**Reaching a chosen pressure in Ni (fcc) by adjusting the volume per atom**

This work finds, by RPBE calculations with the unnamed plane-wave code, the volume per atom for which the pressure of Ni (fcc) equals -2 GPa to within 1 GPa. Runs are available at 10.274, 10.721, 11.168 and 11.614 Å³ and at no intermediate values.

The first run, at 11.168 Å³, gives 0 GPa.

Physical reasoning sets the next step: a smaller volume means a higher pressure. As the value is too high, the search continues at 11.614 Å³ and obtains -6 GPa. For the target of -2 GPa, the two neighbouring settings 11.168 Å³ and 11.614 Å³ give results on either side, both outside the tolerance. Closest among them is 11.168 Å³, with 0 GPa. Drawing a straight line between the two results gives about 11.32 Å³.